**Screening of crystals of space group I4/m for a chosen value of the volume per atom**

The aim is to find, among 16 crystals of space group I4/m, one with a volume per atom of 17.6 Å³ to within 0.3 Å³. I compute the volume per atom for one candidate at a time using MACE-MPA-0 in MACE.

I use the known mean atomic mass of the candidates, given below, to guide the search.

```
candidate    mean atomic mass (u)
HfTi4N5                      44.0
La2SiPbO6                    60.9
ZnCd4O5                      59.5
Sc2ZnGeO6                    32.4
Lu2YAlO6                     56.2
SnPbO3                       74.8
Ag4Mo                       105.5
Sr2ZrTiO6                    41.0
Sr2ZrNbS2O4                  48.7
La2TiPbO6                    62.9
Ba2CaWO6                     59.5
CaWPb2O6                     73.4
ZnIn2GeO6                    46.4
Sr2CaRuO6                    41.2
LaTaPb2O6                    83.0
Sr2YTaO6                     54.1
```

Since earlier results for crystals of space group I4/m mostly pair a higher mean atomic mass with a larger volume per atom, I use the mean atomic mass to pick which candidate to try. A first calculation for ZnCd4O5 yields 12.9 Å³. Since the value is too low, the next candidate should have a higher mean atomic mass. I take Ag4Mo (105.5 u), which yields 17.5 Å³. I therefore take this crystal as the one I was looking for, since its result meets the target within the tolerance. In total I made two runs.